For GaAs (zinc blende), I searched for the strain along [110] under uniaxial stress that gives a transverse strain of 0.3 % within 0.1 %, using Tersoff in LAMMPS 22 Jul 2025. There are no runs outside -2.4, -1.2, +1.2 and +2.4 %, so intermediate settings cannot be checked.

The initial calculation at -2.4 % gives 0.6 %.

The value so far is too high. Since a crystal that is stretched in one direction usually shrinks across it, the next setting to try is +1.2 %, which gives -0.3 %.

Fitting a line through the last two results puts the target near -1.2 %. I ran the nearest setting, -1.2 %: 0.3 %.

That is close enough to 0.3 % to be within the tolerance, so no further runs are needed.

For reference, here are the runs in the sequence they were done.

```
strain (%),transverse strain (%)
-2.4,0.6
1.2,-0.3
-1.2,0.3
```